The question here is which of the 10 crystals of space group Pmmm comes to a mean nearest-neighbour distance of 3.1248 Å, to within 0.0300 Å. Calculations are done one candidate at a time, with PBEsol in VASP. For reference, the mean atomic mass of every candidate is given below.

```
candidate   mean atomic mass (u)
Al4NiCu2Ag                  50.2
Cr2NClF2                    31.9
CaCuTeO                     61.8
InCuAgRh                    97.3
Ti2TaAl3                    59.6
ZrSiGe2O8                   32.7
Ga3In5                      97.9
InCuAu2                    143.1
AlCuAg                      66.1
Al3CuPtIr                   88.6
```

Earlier results for crystals of space group Pmmm show that those with a higher mean atomic mass mostly have a larger mean nearest-neighbour distance, and this guided the choice of candidates.

1. First candidate: CaCuTeO, 2.3539 Å.
2. As the result falls short of the target, the next candidate has a higher mean atomic mass. Ga3In5 (97.9 u) yields 3.1134 Å.

The result lies within the tolerance, which makes this the crystal being looked for.